**The Fermi velocity of TaWAs2 (Pmm2) and the biaxial strain in the (100) plane that delivers it**

We set out to find which biaxial strain in the (100) plane gives TaWAs2 (Pmm2) a Fermi velocity of 4.144 ×10⁵ m/s, within 0.007 ×10⁵ m/s, by calculating with r2SCAN+SOC in the unnamed code. Before any of these values were calculated, the structures were relaxed using r2SCAN. The choice is limited, as the calculations can be carried out only at -3.6, -2.4, -1.2 and 0 %.

Starting at -3.6 %, we obtain 4.286 ×10⁵ m/s. The search began at an extreme setting, and the result came out too high. That leaves settings on one side only. Trying -1.2 % next gives 4.222 ×10⁵ m/s. The direction was right but the step too short, so the next run goes further, to 0 %, and yields 4.146 ×10⁵ m/s. This falls within the tolerance of the target, and the search ends after three runs.